# Matching a desired volume per atom within crystals of three elements

Using VASP at the r2SCAN level, we calculate the volume per atom of 10 crystals of three elements one at a time until a value of 12.18 Å³, within 0.30 Å³, is found.

For each candidate, the mean atomic mass is available in advance and is shown below.

| candidate | mean atomic mass (u) |
|---|---|
| TaVN (P4/nmm) | 82 |
| Zr3Hf5Si8 (Pm) | 87 |
| LaLuO3 (R-3c) | 72 |
| LuYO3 (P3m1) | 62 |
| ScIn5N6 (R3) | 59 |
| TaW2Mo (F-43m) | 161 |
| B3P2N (Cmc2_1) | 18 |
| LaAuTe2 (Pnnm) | 148 |
| Hf3Ti3N4 (R32) | 74 |
| InCuAu (half-Heusler) | 125 |

Earlier results for crystals of three elements indicate that those with a higher mean atomic mass mostly also have a larger volume per atom, and this trend guides the choice of candidates.

The initial calculation, for LaAuTe2, returns a volume per atom of 35.05 Å³. With the value too high, a lower mean atomic mass is sought, and ScIn5N6 (59 u) is selected. It returns 15.44 Å³. Since the result lies above the target, the next candidate should have a lower mean atomic mass. The choice is B3P2N (18 u), giving 9.68 Å³. The search concludes without identifying a suitable crystal. The data gathered so far, together with the search criterion, place the required mean atomic mass in the range 18 u to 59 u, yet no candidate still awaiting calculation lies in this range. The nearest value, 9.68 Å³, belongs to B3P2N.